Adjusting the strain along [100] under uniaxial stress to set the mean nearest-neighbour distance of NbCrN2 (P4/mmm)

For NbCrN2 (P4/mmm), the aim was to find the strain along [100] under uniaxial stress at which the mean nearest-neighbour distance came to 2.1508 Å, to within 0.0007 Å. This was done by calculations with PET-OMat-S, using UPET 0.3.1. Calculations could be performed at -3, -1.5, 0, +1.5 and +3 %, and at these settings alone.

At 0 %, the first calculation yielded 2.1453 Å.

The value was too low. Since one run alone did not indicate the direction, a second one followed at +1.5 %, giving 2.1419 Å.

A straight line through the two most recent runs met the target at roughly -2.4 %. Since -3 % was the nearest available setting, it was taken next. It gave 2.1522 Å.

The target was bracketed by the runs at -3 % and 0 %. A run at -1.5 %, which lay between them, gave 2.1488 Å.

Although the target of 2.1508 Å lay between the results of the adjacent settings -3 % and -1.5 %, neither result fell within the tolerance. -3 % came closest, giving 2.1522 Å. Interpolating linearly between the two results, the target would have been reached at about -2.4 %.